Which strain along [100] under uniaxial stress gives the minimum direct gap we want for GaAlSb2 (Cm)

This search looks for the strain along [100] under uniaxial stress at which the minimum direct gap of GaAlSb2 (Cm) hits 0.76 eV to within 0.01 eV, using SCAN as implemented in VASP. Keep in mind that the geometries were taken from a PBEsol relaxation done beforehand. The setup allows runs at 0, +1.2, +2.4 and +3.6 % and at nothing in between.

The first run, at 0 %, gives 0.85 eV. The first run sat at one end of the available range and came out too high, so only settings on one side remain. The next run uses +2.4 % and gives 0.66 eV. From the last two runs, a straight line predicts the target at roughly +1.1 %. The nearest setting on offer is +1.2 %. It yields 0.76 eV. The result lies within the tolerance, and we stop the search at this point.

For reference, here are all the runs from this entry, in the order they were done.

| strain (%) | minimum direct gap (eV) |
|---|---|
| 0 | 0.85 |
| 2.4 | 0.66 |
| 1.2 | 0.76 |